The aim was to find the biaxial strain in the (100) plane at which the effective hole mass of Mg2SiSnAs4 (I-4) reached 0.207 mₑ, within 0.004 mₑ. This was answered with PBEsol calculations in VASP. The set of settings was fixed in advance at -2, -1, 0, +1 and +2 %, so runs could be made at these values only.

The run at 0 % came first and gave 0.236 mₑ. Too high so far. One run alone could not show the direction, and a second was made at -1 %, with 0.244 mₑ. Since the last step went the wrong way, +1 %, on the opposite side, was tried next. It gave 0.206 mₑ. The result fell within the tolerance, and no further runs were needed.